# Picking one crystal from crystals that contain caesium by its minimum direct gap

This search goes through 10 crystals that contain caesium, one at a time, until one shows a minimum direct gap of 4.70 eV within 0.10 eV. Method: PBEsol in VASP.

Formation energy of each candidate, from earlier calculations:

| candidate | formation energy (eV/atom) |
|---|---|
| CsSb4F13 (I-4) | -2.45 |
| CsLaAsCl (R3m) | -1.49 |
| Cs3RbIBrCl2 (P4/mmm) | -1.86 |
| Cs2Cd2Br3Cl3 (R-3m) | -1.44 |
| CsK2Sb (Heusler) | -0.42 |
| Cs2HgO2 (I4/mmm) | -1.09 |
| CsAg3S2 (C2/m) | -0.42 |
| CsKNb2O6 (R3m) | -2.53 |
| Cs2Sn2Br3Cl3 (P-4m2) | -1.42 |
| Cs2PbS3 (Cmcm) | -0.74 |

Guide for the choice: in earlier results for crystals that contain caesium, formation energy and minimum direct gap mostly move in opposite directions, a higher formation energy with a smaller minimum direct gap.

Starting with Cs3RbIBrCl2: 4.12 eV.

That is below the target, so the next candidate should have a lower formation energy: CsSb4F13, whose formation energy is -2.45 eV/atom. It gives 4.68 eV.

That matches the target of 4.70 eV within the tolerance. Search done after two runs.